The aim is a crystal among 10 crystals of space group P-4m2 whose maximum zone-centre phonon frequency without LO shift is 194.6 cm⁻¹, within 10.0 cm⁻¹. The maximum zone-centre phonon frequency without LO shift is obtained with SevenNet-0 in SevenNet for one candidate after another. The candidates and their known mean atomic masses are:

```
candidate     mean atomic mass (u)
ZnCuO2                       40.23
CsVCuN2                      55.08
RbVCuN2                      45.59
Mg2CuAgAs2                   61.65
Si2SnCO8                     26.24
Ba3Ca3InBiO2                 88.80
Fe2Co3Pt3                   109.22
HfPtS4                       83.64
KVCuN2                       36.32
ZrHf3Se8                    104.87
```

Among crystals of space group P-4m2, a higher mean atomic mass has mostly gone with a lower maximum zone-centre phonon frequency without LO shift in earlier results. The search uses this to pick the next candidate.

The search starts with KVCuN2, which gives 389.3 cm⁻¹. Too high, so the search moves to a higher mean atomic mass. Mg2CuAgAs2, with 61.65 u, gives 228.8 cm⁻¹. This is too high, so a crystal with a higher mean atomic mass is next: HfPtS4, at 83.64 u. It gives 333.1 cm⁻¹. The result for HfPtS4 moved away from the target, against the rule of thumb. So the mean atomic mass is not all that counts, and the search goes on. Since the value is above the target, ZrHf3Se8 is chosen for its higher mean atomic mass of 104.87 u. Its result is 188.2 cm⁻¹. This is the crystal sought. The search took four runs.